**Finding the pressure that gives ReTeS (P-6m2) a chosen density**

This search looks for the pressure that gives ReTeS (P-6m2) a density of 10.48 g/cm³, to within 0.06 g/cm³. Each run is a PBE+D3(BJ) calculation in GPAW. Runs can be made at 0, 2, 4, 6 and 8 GPa only.

The search starts at 8 GPa. This gives 10.74 g/cm³. The result so far was too high. Since pressure raises the density, the next run used 4 GPa. It gave 10.25 g/cm³. By a linear estimate, the target lies at about 5.9 GPa. The run is made at 6 GPa, the nearest possible setting. It yields 10.50 g/cm³. The value is within the tolerance of the target, so the search stopped.

The runs are collected in the table below. They are listed in the order in which they were carried out.

| pressure (GPa) | density (g/cm³) |
|---|---|
| 8 | 10.74 |
| 4 | 10.25 |
| 6 | 10.50 |